### The biaxial strain in the (001) plane at which Cs2AuF4 (I4/mmm) reaches a given volume per atom

At which biaxial strain in the (001) plane does the volume per atom of Cs2AuF4 (I4/mmm) reach 23.636 Å³, within 0.050 Å³? Calculations with PBE in GPAW answer this. We are restricted to the settings 0, +1, +2 and +3 %, since these are the only ones for which calculations can be run.

The first run, at 0 %, gives 23.356 Å³. It helps here to recall that stretching a crystal usually gives it more volume. The value obtained so far is too low, so the next run uses +1 %, on the side this indicates, and yields 23.660 Å³. This is close enough to the target, and no further run is needed. For completeness, interpolation between the runs gives about +0.92 % for exactly 23.636 Å³.